At which pressure does the minimum direct gap of RbPbI2Br (P4/mmm) reach 1.328 eV, within 0.040 eV? Calculations with HSE06@PBE in GPAW answer this. Before these calculations, all structures had been relaxed with PBEsol. The data set covers 0, 1, 2, 3 and 4 GPa and no other settings.

At 4 GPa, the first run gives 0.979 eV. The first run used a setting at one end of the range. Its result was too low. Only settings on one side are left. The next run uses 2 GPa and gives 1.319 eV. This matches the target of 1.328 eV within the tolerance. The search stops after two runs.